**Finding a target volume per atom within crystals of four elements**

Which of 11 crystals of four elements has a volume per atom of 16.230 Å³, within 0.400 Å³? The volume per atom is calculated for one candidate at a time with SevenNet-0 in SevenNet. The table below lists the known mean atomic mass of every candidate.

| candidate | structure | mean atomic mass (u) |
|---|---|---|
| ZrHfGe2O8 | Pm | 45 |
| Ti2SnPbS6 | P4/mmm | 61 |
| Y4ZnAs4O | P-43m | 74 |
| Zr2NbCN2 | P-3m1 | 53 |
| MgCuNF | P3m1 | 30 |
| NaMn2HO5 | Cm | 24 |
| TaNbAl2Se8 | C2/m | 80 |
| BaHfAl2O6 | I-42m | 47 |
| LaY5Al2O12 | Cm | 41 |
| BaSrNF | R3m | 64 |
| Cs2HgPbBr6 | P4/mmm | 115 |

The choice of the next candidate follows a tendency seen in earlier results for crystals of four elements, where a higher mean atomic mass mostly goes with a larger volume per atom. We start with BaHfAl2O6, which gives 10.981 Å³. The value falls short of the target, so we turn to a higher mean atomic mass and calculate BaSrNF (64 u), which yields 21.602 Å³. A straight line through the last two results puts the target at a mean atomic mass of about 55 u. Of the crystals left, Zr2NbCN2 comes nearest, with 53 u, and gives 12.159 Å³. A linear estimate from the last two results places the target near a mean atomic mass of 58 u. The closest remaining candidate is Ti2SnPbS6 (61 u), which yields 21.131 Å³. The search ends here without a match for the target of 16.230 Å³. The results obtained so far, read alongside the guiding rule, indicate that the wanted crystal should have a mean atomic mass between 53 u and 61 u. No candidate that remains untried has a mean atomic mass in this interval. Of the crystals computed, Zr2NbCN2 came closest, with a value of 12.159 Å³.